This entry searches 9 crystals of space group P-3m1 for one with a transverse speed of sound of 4.7 km/s, within 0.1 km/s. Candidates are calculated one by one with LDA in Quantum ESPRESSO 7.5. From earlier calculations, the candidates have the following values of volume per atom.

```
candidate	volume per atom (Å³)
AlIn2As3	20.59
MgPb2S3	22.25
ScInCu2O4	12.62
CdPb2S3	22.79
Ti3RuOs2	13.96
Cd3Pd2	18.35
MgBe2As2	15.26
Sn3TeSe2	27.04
CrWMo2N4	9.25
```

For crystals of space group P-3m1, earlier results indicate that the transverse speed of sound is mostly lower where the volume per atom is larger. The search uses this to decide which candidate to try.

AlIn2As3 is calculated first. It gives 2.1 km/s.

Below the target. A smaller volume per atom is needed, so ScInCu2O4 comes next, with 12.62 Å³. Its result is 2.8 km/s.

Too low, so the search moves to a smaller volume per atom. CrWMo2N4 has 9.25 Å³ and gives 4.7 km/s.

This is the crystal searched for. The search ends.